We look for the biaxial strain in the (001) plane at which Cs2ScTlCl6 (Fm-3m) has a mean nearest-neighbour distance of 2.8106 Å, within 0.0010 Å. All runs use PBEsol in VASP. The available settings are limited to -0.8, 0, +0.8 and +1.6 %.

The first run, at 0 %, gives 2.8031 Å. The value so far is too low. Since stretching a crystal usually moves its atoms apart, the next run used +0.8 %, which gave 2.8072 Å.

By a straight line through the last two points, the target lies near +1.46 %. At +1.6 %, the closest available, the result is 2.8111 Å. This is within tolerance of the target, so the search ends.